Among 8 films that contain tellurium, we look for an electron affinity of 4.3 eV, give or take 0.1 eV. The candidates are calculated one after another using LDA in GPAW 26.7.0. Structural relaxation was done in a separate step with r2SCAN, ahead of these calculations.

Here is the band gap of each candidate, as found in earlier calculations.

| candidate | crystal structure | film | band gap (eV) |
|---|---|---|---|
| SnPbTe2(110) | P4/mmm | 6.4 Å | 0.798 |
| Hg2TeS(11-20) | R3m | 8.8 Å | 0.703 |
| CdSiTeC(11-20) | R3m | 5.8 Å | 0.685 |
| GeSn2Te2Se(11-20) | P3m1 | 4.3 Å | 0.913 |
| Cd2TeSe(100) | P4/nmm | 4.2 Å | 0.633 |
| BaTeO3(001) | P2_1/m | 20.3 Å | 2.715 |
| MgPbTeSe(11-20) | R3m | 6.4 Å | 0.690 |
| Cs2TeI6(111) | Fm-3m | 13.4 Å | 1.388 |

We let earlier results for films that contain tellurium guide the choice. In those, the ones with a larger band gap mostly have a smaller electron affinity. The search begins with BaTeO3(001), which gives 2.6 eV. With the result below the target, the next choice is GeSn2Te2Se(11-20), which has a smaller band gap of 0.913 eV. Its result is 3.9 eV. Too low. We move to Cd2TeSe(100), whose band gap is smaller at 0.633 eV, and get 4.3 eV. This crystal is the one we were looking for, and the search stops here.